The aim is the thickness of a film with (11-20) faces at which CdTe (wurtzite) has an ionisation energy of 5.498 eV, to within 0.007 eV. Calculations use optB88-vdW in CP2K. The available settings are 6.9, 9.2, 11.5 and 13.8 Å. No other setting can be run.

A first run at 13.8 Å yields 5.476 eV.
The opening run, at the extreme setting, gave a value below the target. That leaves settings on a single side, and 11.5 Å came next, with a result of 5.502 eV.
This is within the tolerance. The search is complete after two runs.